### Selection of a crystal with a target mean nearest-neighbour distance from crystals that contain iron

Among 11 crystals that contain iron, the one with a mean nearest-neighbour distance of 1.9241 Å, within 0.0300 Å, is sought. The mean nearest-neighbour distance is calculated with LDA in VASP 6.6.1 for one candidate at a time. The mean atomic mass of each candidate is already known and is listed in the following table.

```
candidate	mean atomic mass (u)
FePd6Sb (P4/mmm)	102.0
NbGa4Fe2WGe4 (I-42m)	79.8
FeNi3Pt4 (P-4m2)	126.5
MnFe (P4/mmm)	55.4
ZnFe3 (Cu3Au type)	58.2
Fe2SiO4 (spinel)	29.1
CdFeSb2S2 (Pm)	79.3
Ca3Fe2O6 (I4/mmm)	29.8
Fe3Co4Pd4Pt (Pmm2)	85.3
FeO (rock salt)	35.9
Fe3NiO (Pm-3m)	48.4
```

Earlier results for crystals that contain iron show that those with a higher mean atomic mass mostly have a larger mean nearest-neighbour distance. This is used to guide the choice of candidates. The calculation of FeO is carried out first and gives 2.0883 Å. A lower mean atomic mass is sought in the next candidate because the last result lies above the target. This leads to Fe2SiO4, with 29.1 u, which gives 1.7705 Å. Drawing a straight line through the last two points, the target should sit near a mean atomic mass of 32.4 u. Ca3Fe2O6 is nearest among those left, with 29.8 u, and comes out at 1.9659 Å. The search was concluded without a match after three runs. Based on the results obtained and the rule used to guide the search, the sought crystal is expected to have a mean atomic mass between 29.1 u and 29.8 u, but none of the untried candidates falls within this range. The closest result was obtained for Ca3Fe2O6, with 1.9659 Å.